**Finding the pressure at which Pd3PtSi2Ge2 (Pm) reaches a set volume per atom**

At which pressure does the volume per atom of Pd3PtSi2Ge2 (Pm) reach 14.94 Å³, within 0.03 Å³? I answer this with PBEsol calculations in VASP. The available settings are 0, 2, 4 and 6 GPa. I cannot run the calculation at any other value.

The first run, at 0 GPa, gives 15.29 Å³. At this point the result was too high. It is known that pressure lowers the volume per atom, so the next run used 4 GPa and gave 14.94 Å³. The value is within the tolerance, which completes the search in two runs.